Which of the crystals of space group Pm-3n has the wanted density

Among 9 crystals of space group Pm-3n, which one has a density of 10.47 g/cm³, within 0.10 g/cm³? r2SCAN calculations in GPAW 26.7.0 are run for one candidate at a time. The mean atomic mass is known for all candidates and is given here.

```
candidate  mean atomic mass (u)
Mo3Si                      79.0
V3Pt                       87.0
Cr3Si                      46.0
Nb3Pb                     121.5
AlMo3                      78.7
Nb3Sn                      99.4
Nb3Si                      76.7
Nb3Al                      76.4
Nb3Ge                      87.8
```

Earlier results for crystals of space group Pm-3n show that a higher mean atomic mass mostly goes with a higher density. This guides the choice.

1. Cr3Si is calculated first. It gives 6.77 g/cm³.
2. Below the target. A higher mean atomic mass is needed, so Nb3Ge comes next, with 87.8 u. Its result is 8.57 g/cm³.
3. Too low, so the search moves to a higher mean atomic mass. Nb3Pb has 121.5 u and gives 10.54 g/cm³.

Result: Nb3Pb, with 10.54 g/cm³. This meets the target.